**Biaxial strain in the (001) plane as a route to a target in-plane stress in Ga3AlAs4 (Cm)**

At which biaxial strain in the (001) plane does the in-plane stress of Ga3AlAs4 (Cm) reach 0.86 GPa, within 0.09 GPa? Calculations with GFN1-xTB in tblite answer this. Runs could be performed at -1, -0.5, +0.5 and +1 % and at no other settings.

A first calculation at -0.5 % gives -0.47 GPa.

Here the value was too low, and more stretching needs more tensile stress. The next setting chosen on that basis was +1 %, giving 0.89 GPa. The result falls within the tolerance, which concluded the search.